Calculations with r2SCAN in GPAW were performed for one candidate at a time, in order to identify among 11 crystals of four elements one whose effective hole mass is 0.27 mₑ, within 0.06 mₑ. Values of the minimum direct gap, obtained in earlier calculations, are available for all candidates and are listed below.

```
candidate,structure,minimum direct gap (eV)
Ca2Mg4Bi3Sb,P3m1,1.45
BaHf2PbO6,Amm2,4.40
HfTiPb2O6,P4mm,3.32
BaNa3LuSe4,P-43m,3.04
B4SbAsP2,Pmm2,0.93
Cu2AgPSe4,I-42m,0.50
Li2ScSbS4,C2/m,1.60
HfTiPb2O6,Amm2,3.10
La3Y3Ta2O14,C2,4.34
Si2Sn2SO7,Cm,1.62
Zn3Pb3Te5S,P3m1,1.48
```

The selection was guided by earlier results for crystals of four elements, in which a larger minimum direct gap is mostly accompanied by a larger effective hole mass. For Si2Sn2SO7, the first candidate, the calculation gave 1.12 mₑ. A crystal with a smaller minimum direct gap was needed after this high value, and Cu2AgPSe4, at 0.50 eV, was calculated, giving 0.20 mₑ. A straight line through the last two results places the target at a minimum direct gap of about 0.59 eV. Of the remaining candidates, B4SbAsP2 comes nearest (0.93 eV), and it gave 0.25 mₑ. This crystal was therefore identified as the one sought, after three runs.